In this example we have 10 crystals with the cubic perovskite structure and want to find one whose minimum direct gap is 2.60 eV, within 0.10 eV. The minimum direct gap is calculated for one candidate at a time, using mBJ in VASP. The geometry of each crystal was taken from a previous relaxation, which used HSE06 as its method.

Before calculating anything, we collect the known mean atomic mass of every candidate in a table.

| candidate | mean atomic mass (u) |
|---|---|
| SiPbO3 | 57 |
| ZrGeO3 | 42 |
| SrSiO3 | 33 |
| LaYO3 | 55 |
| BaSiO3 | 43 |
| GeSnO3 | 48 |
| HfGeO3 | 60 |
| GeSiO3 | 30 |
| TiGeO3 | 34 |
| LaInO3 | 60 |

For crystals with the cubic perovskite structure, earlier results suggest that a higher mean atomic mass usually goes together with a smaller minimum direct gap. This gives us a useful hint about which candidate to try next.

The first candidate is GeSiO3, and the calculation gives a minimum direct gap of 3.32 eV. This is too high, so we next try a crystal with a higher mean atomic mass: ZrGeO3, whose mean atomic mass is 42 u. It gives 2.59 eV. Since this result falls within the tolerance, we have found the crystal that matches 2.60 eV, after two runs.